A wanted formation energy and where to find it among crystals that contain lanthanum

Among 12 crystals that contain lanthanum, we look for one whose formation energy equals -0.962 eV/atom to within 0.100 eV/atom. The formation energy is calculated with PBEsol in the unnamed plane-wave code, one candidate after another.

Before starting, we list the volume per atom of each candidate, which is known from earlier calculations.

| candidate | structure | volume per atom (Å³) |
|---|---|---|
| La2AuPt3Si4 | Amm2 | 18.6 |
| LiLaNb2O7 | I-4m2 | 13.3 |
| LaAl2 | P6/mmm | 23.5 |
| LaSc3InN5 | Imm2 | 12.9 |
| LaAl2BiO6 | P4_2/mcm | 10.7 |
| La2LuScO6 | Pm | 16.0 |
| KLaRu2O6 | Amm2 | 12.0 |
| La4Pt4BiSb3 | P-43m | 26.1 |
| LaGaO3 | R-3c | 11.7 |
| NaLaZrHfO6 | Cm | 13.2 |
| La2AgAuSb4 | P-4m2 | 25.4 |
| LaTiPt2 | Heusler | 19.6 |

Among crystals that contain lanthanum, a larger volume per atom has mostly gone together with a higher formation energy in earlier results. We use this trend to decide which candidate to try next.

For the first candidate, La2AgAuSb4, the formation energy comes to -0.796 eV/atom.

This is too high, so a crystal with a smaller volume per atom is chosen next: LaAl2, with a volume per atom of 23.5 Å³. It gives -0.450 eV/atom.

Contrary to the rule of thumb, LaAl2 took us further from the target, which shows that the volume per atom does not decide everything. The search goes on. Since the result is too high, LaTiPt2 comes next. Its volume per atom of 19.6 Å³ is smaller. The calculation gives -0.582 eV/atom.

As the last result is too high, we pick La2AuPt3Si4, whose volume per atom of 18.6 Å³ is smaller, and find -0.991 eV/atom.

This crystal thus meets the target of -0.962 eV/atom within the tolerance, and the search is complete after four runs.